Which of 13 point defects in crystals that contain selenium has a change in volume per atom of 2.2 %, within 0.1 %? The change in volume per atom is calculated one candidate at a time with r2SCAN+D3(BJ) in VASP. The table below lists the distance to the site's neighbours of each candidate from earlier calculations.

| candidate | crystal structure | defect | mean distance to neighbours (Å) |
|---|---|---|---|
| AlSe | P-6m2 | S-doped, cell of 32 atoms | 2.332 |
| GaSe | P6_3/mmc | Cd-doped, cell of 32 atoms | 2.582 |
| TaMoSeS3 | P3m1 | In-doped, cell of 24 atoms | 2.576 |
| ZrHf2Te2Se4 | P3m1 | I-doped, cell of 36 atoms | 2.970 |
| W4Te2SeS5 | Cm | 25% Ta | 2.479 |
| TiSe2 | CdI2 type | Hf-doped, cell of 27 atoms | 2.626 |
| HfSeS | P-3m1 | Sb-doped, cell of 24 atoms | 2.891 |
| WSeS | C2/m | Te-doped, cell of 24 atoms | 2.707 |
| WMo3Se8 | P-6m2 | Sn-doped, cell of 36 atoms | 2.700 |
| WMoSe2S2 | P-6m2 | 25% Fe | 2.365 |
| HgSe | P3_221 | Bi-doped, cell of 24 atoms | 2.754 |
| Al8Se7S | Pm | Sb-doped, cell of 32 atoms | 2.624 |
| PtSe2 | CdI2 type | 8.33% P | 2.383 |

In earlier results for point defects in crystals that contain selenium, distance to the site's neighbours and change in volume per atom mostly rise together. We pick candidates with this in mind. A first calculation on WMoSe2S2 with 25% Fe gives -0.3 %. To bring the value up, a crystal with a larger distance to the site's neighbours is chosen. This is Hf-doped TiSe2 (2.626 Å), which gives 1.9 %. This is too low. A crystal with a larger distance to the site's neighbours is next: Sn-doped WMo3Se8, with 2.700 Å. It gives 2.2 %. This crystal is the one that was looked for.